How to tune the transverse strain of Sb8Te9 (R-3m) through the strain along [11-20] under uniaxial stress

For Sb8Te9 (R-3m), we want to find the strain along [11-20] under uniaxial stress at which the transverse strain comes to −0.57 %, within 0.08 %. We answer this with calculations using PET-MAD-S 1.6+D3(BJ) in UPET 0.3.1. Only the following settings are open to us for calculations: -2, -1, +1 and +2 %. Any answer must come from one of these.

The search starts at −1 %, where the result is 0.40 %.
Let us use what we know from physics. The current value is too high, and a crystal that is stretched in one direction usually shrinks across it. That points us toward +2 %, and the calculation gives −0.74 %.
Since the target is between what we found at −1 % and at +2 %, we next run at +1 %, which sits between these settings. The result is −0.35 %.
Here no available setting gives the target. The neighbouring settings +1 % and +2 % give results on either side of −0.57 %, yet both fall outside the tolerance. The nearest result comes from +2 %, which gives −0.74 %. If we draw a straight line between the two results, it meets the target at about +1.6 %.